# Screening films that contain sulfur for a chosen ionisation energy

The task: find which of 11 films that contain sulfur reaches an ionisation energy of 5.216 eV, within 0.070 eV, calculating one candidate at a time with PBEsol in the unnamed plane-wave code.

Known values of band gap from earlier calculations:

```
candidate          crystal structure                    film  band gap (eV)
Hf2SO3(001)                        –  10 Å, S at the surface            2.7
ZnHgS2(10-10)                 P6_3mc                   3.4 Å            1.4
GeSn4Te2S3(010)                  R3m                   8.3 Å            0.8
Zn2Cd2SeS3(11-20)                R3m                   4.0 Å            2.3
Zn5Se2S3(100)                     C2                  13.0 Å            1.4
Mg2CdSeS2(010)                Cmc2_1                  10.7 Å            2.3
Ga2In2Te5S(010)                   Cm                   4.2 Å            1.5
Sn2S3(010)                      Pnma                   3.8 Å            2.1
LaSO(110)                       Cmce                   8.0 Å            1.9
Cu2SiS3(110)                  Cmc2_1                   5.4 Å            0.7
Pb3SeS2(010)                    Immm                  12.0 Å            1.0
```

The choice is guided by earlier results for films that contain sulfur: where the band gap is larger, the ionisation energy is mostly higher as well.

The first result, for Zn2Cd2SeS3(11-20), is 5.957 eV.

This is more than the target, which points toward a smaller band gap. LaSO(110), with 1.9 eV, gives 3.647 eV.

Too low. Moving to a larger band gap, the next candidate is Sn2S3(010) (2.1 eV), which yields 5.921 eV.

For a target of 5.216 eV, the search rule and the results so far narrow the band gap to between 1.9 eV and 2.1 eV. No untried candidate lies in this interval, so the search stops here. The closest result remains 5.921 eV, for Sn2S3(010).